We look for a crystal among 14 films that contain thorium whose surface energy is 2.2 J/m², to within 0.1 J/m². Each candidate is calculated separately with r2SCAN, using the unnamed code.

For each candidate, the mean nearest-neighbour distance is known from previous calculations, as listed here.

```
candidate      crystal structure    film  mean nearest-neighbour distance (Å)
ThOs2Si2(100)             I4/mmm   4.2 Å                               2.4798
ThSi2(110)              I4_1/amd   4.3 Å                               2.6218
ThSO(100)                 P4/nmm   5.9 Å                               2.4741
ThB12(001)                 Fm-3m   3.8 Å                               1.7242
ThPt2Si2(100)             P4/nmm   8.5 Å                               2.5449
ThNi(100)                   Pnma   6.9 Å                               2.6907
ThAlRh(10-10)              P-62m  18.4 Å                               2.7516
ThGaRh(10-10)              P-62m   6.1 Å                               2.6824
ThRu2B2(001)                Fddd   5.0 Å                               2.1629
ThCoSi3(100)                I4mm   6.2 Å                               2.3960
ThCd2(11-20)              P6/mmm  12.6 Å                               3.0657
ThCu2(10-11)              P6/mmm  10.1 Å                               2.6258
ThSb2(100)                P4/nmm   4.4 Å                               3.0173
ThCd3(0001)             P6_3/mmc   9.8 Å                               3.0567
```

The choice is guided by earlier results for films that contain thorium. In those, crystals with a larger mean nearest-neighbour distance mostly show a lower surface energy. The first candidate is ThB12(001). Its surface energy comes out as 3.4 J/m². Too high. The next candidate should have a larger mean nearest-neighbour distance, so we take ThCoSi3(100), whose mean nearest-neighbour distance is 2.3960 Å. Result: 1.4 J/m². From a linear estimate through the two most recent results, the target should lie at a mean nearest-neighbour distance of about 2.1273 Å. The next candidate is ThRu2B2(001), with 2.1629 Å, and it gives 2.2 J/m². That meets the target of 2.2 J/m², so the search stops with this crystal.